Selection by density among crystals that contain antimony

The density of 9 crystals that contain antimony is calculated one candidate at a time, with PET-OMAD-S in UPET, until one comes within 0.1 g/cm³ of 7.0 g/cm³.

The table below lists each candidate together with its mean atomic mass, which is already known.

<table>
<tr><th>candidate</th><th>structure</th><th>mean atomic mass (u)</th></tr>
<tr><td>Al3GaInSb5</td><td>Cm</td><td>87</td></tr>
<tr><td>Al3Sb2As</td><td>Imm2</td><td>67</td></tr>
<tr><td>GaB2SbN2</td><td>Cm</td><td>40</td></tr>
<tr><td>Ga6Sb5As</td><td>Cm</td><td>92</td></tr>
<tr><td>GaSb2P3</td><td>I-4m2</td><td>68</td></tr>
<tr><td>Sn2SbAs</td><td>P4/mmm</td><td>109</td></tr>
<tr><td>AlGa3Sb2N2</td><td>Pmm2</td><td>63</td></tr>
<tr><td>TaNb3Sb4</td><td>Pmm2</td><td>118</td></tr>
<tr><td>Bi3SbTe5Se</td><td>Cm</td><td>147</td></tr>
</table>

In selecting candidates, use was made of the observation that crystals that contain antimony with a higher mean atomic mass mostly have a higher density, according to earlier results.

The first candidate is Al3Sb2As, with a calculated density of 4.1 g/cm³.

This result is too low, so a crystal with a higher mean atomic mass is taken next: TaNb3Sb4, with 118 u. It gives 9.5 g/cm³.

By a straight line through the last two points, the target corresponds to a mean atomic mass of about 94 u. Ga6Sb5As, with 92 u, is the closest of the remaining crystals and gives 5.6 g/cm³.

The straight line through the two latest results indicates a mean atomic mass of about 101 u. Among those left, Sn2SbAs, at 109 u, is nearest. It yields 7.0 g/cm³.

This crystal is therefore the one sought.